At which share of Se replaced by S does the lattice parameter c of SbSeI (Pnma) come to 10.1886 Å, within 0.0100 Å? I used PBE+D3(BJ) calculations in VASP to find out. The answer has to come from runs at 0, 25, 50, 75 and 100 %, as I cannot run at any other setting.

A first calculation at 25 % gives 10.3402 Å. This is above the target. To learn which way to go, I made a second run at 0 % and obtained 10.4055 Å. Taking the last two runs and joining them by a straight line gives about 83 % for the target. Running 75 %, the closest available, gives 10.1950 Å. With this result the search is finished, after three runs in total.